**Screening crystals that contain silver by Sommerfeld coefficient**

Among 13 crystals that contain silver, one with a Sommerfeld coefficient of 3.0 mJ/(K²·mol of atoms), within 0.2 mJ/(K²·mol of atoms), was sought. Candidates were calculated one after another with PBEsol+DMFT in w2dynamics. Structure relaxation had been done earlier with r2SCAN. The calculations assume a paramagnet at 600 K. The maximum instantaneous d-shell moment of each candidate was known from earlier calculations and is listed below.

| candidate | max. instantaneous moment of a d shell (μB) |
|---|---|
| Al3Ni2Ag (P4/mmm) | 0.923 |
| Al4Ni3Ag (Cmmm) | 0.931 |
| AgAuPdSn2 (P3m1) | 0.677 |
| Al2NiAg (Heusler) | 0.921 |
| TiAg3 (P6_3/mmc) | 1.890 |
| AgPd2Sn (P4/mmm) | 0.644 |
| AlNiAg3 (Cm) | 1.024 |
| AgPd (R-3m) | 0.608 |
| Ti3Ag5 (Amm2) | 1.915 |
| Ni4AgSn2Sb (I4/mmm) | 0.942 |
| TiCu4Ag (F-43m) | 1.714 |
| In2NiAgAu (P3m1) | 0.977 |
| GaCu2AgSe4 (I-42m) | 0.268 |

Earlier results for crystals that contain silver showed that those with a larger maximum instantaneous d-shell moment mostly had a larger Sommerfeld coefficient. This trend guided the choice of candidates.

The search began with GaCu2AgSe4, which gave 2.1 mJ/(K²·mol of atoms).

The result lay below the target. The next candidate, AgPd, had a larger maximum instantaneous d-shell moment (0.608 μB) and gave 0.6 mJ/(K²·mol of atoms).

The rule of thumb failed for AgPd, whose result lay further from the target. The maximum instantaneous d-shell moment was therefore not the whole story, and the search proceeded. Since the value fell short of the target, AlNiAg3 was chosen for its larger maximum instantaneous d-shell moment of 1.024 μB. Its result was 3.1 mJ/(K²·mol of atoms).

With this result inside the tolerance, the crystal was identified and no further candidates were examined. The search used three runs.